# Matching a chosen lattice parameter a within a set of crystals of space group Pm-3m that contain boron

Goal of this workflow: among 9 crystals of space group Pm-3m that contain boron, find one whose lattice parameter a is within 0.010 Å of 4.149 Å. The candidates are calculated one at a time in VASP at the r2SCAN level.

For every candidate the mean atomic mass is known in advance, as shown here.

<table>
<tr><th>candidate</th><th>mean atomic mass (u)</th></tr>
<tr><td>YRh3B</td><td>81.69</td></tr>
<tr><td>Hf3PbB</td><td>150.70</td></tr>
<tr><td>YB6</td><td>21.97</td></tr>
<tr><td>EuB6</td><td>30.97</td></tr>
<tr><td>Ti3PbB</td><td>72.32</td></tr>
<tr><td>ScRh3B</td><td>72.90</td></tr>
<tr><td>LaRh3B</td><td>91.69</td></tr>
<tr><td>CaB6</td><td>14.99</td></tr>
<tr><td>ScZn3B</td><td>50.38</td></tr>
</table>

Among crystals of space group Pm-3m that contain boron, a higher mean atomic mass has mostly gone with a larger lattice parameter a in earlier results, and the search uses this to choose candidates.

For Hf3PbB, the first candidate, we get 4.596 Å.

Above target. Going to a lower mean atomic mass, we calculate EuB6 (30.97 u) and get 4.151 Å.

Since the value is within the tolerance, this is the crystal the search was meant to find.